Using SevenNet-0 in SevenNet, we look for the strain along [010] under uniaxial stress that brings the mean nearest-neighbour distance of Ti2IrRuO8 (Cmm2) to 1.947 Å, allowing a tolerance of 0.001 Å. Calculations are available only at the following settings: -3, -2, -1 and 0 %.

The search opens with a run at 0 %, which gives 1.955 Å.

The current value is too high, and the physics offers a clear guide here: stretching a crystal usually moves its atoms apart. Following this, the search turns to −2 %, where the value is 1.947 Å. The value falls within the tolerance, and the search stops here, having used two runs.